The question taken up next concerns CoRh (WC type): which biaxial strain in the (10-10) plane gives it a maximum atomic spin moment of 1.925 μB, to within 0.009 μB? It is settled by calculations with PBEsol in the unnamed plane-wave code. Calculations are available at -2.4, -1.2, 0, +1.2 and +2.4 % and at no other settings.

A first calculation is made at 0 % and returns 1.890 μB.

Because one result cannot indicate the direction, and this one lies below the target, a second point at −2.4 % is calculated. It comes out at 1.772 μB.

A linear estimate from the last two results puts the target near +0.7 %. The closest setting that can be used is +1.2 %, where the result is 1.921 μB.

Since this falls within the tolerance, the search is complete.

Gathered here, in the order of their execution, are all the runs described in this section.

```
strain (%),max. spin moment of an atom (μB)
0,1.890
-2.4,1.772
1.2,1.921
```